# Pressure required for a given lattice parameter a of Sn2AsF (Pmn2_1)

At which pressure does the lattice parameter a of Sn2AsF (Pmn2_1) equal 3.991 Å, within 0.001 Å? rev-vdW-DF2 calculations in Quantum ESPRESSO are used to answer this. Runs are available at 0, 0.5, 1 and 1.5 GPa and at no intermediate or further settings.

The first run, at 1.5 GPa, gives 3.970 Å. The result so far is too low. Since pressure usually shortens the lattice parameters, the next run used 1 GPa, which gave 3.977 Å. A linear estimate from the last two results gives about 0.00 GPa. The closest setting that can be used is 0 GPa, and it gives 3.991 Å. The result is within the tolerance, which ends the search. In total, three runs were needed.

The table below lists all runs described above in the order in which they were carried out.

\begin{tabular}{lr}
\hline
pressure (GPa) & a (Å) \\
\hline
1.5 & 3.970 \\
1 & 3.977 \\
0 & 3.991 \\
\hline
\end{tabular}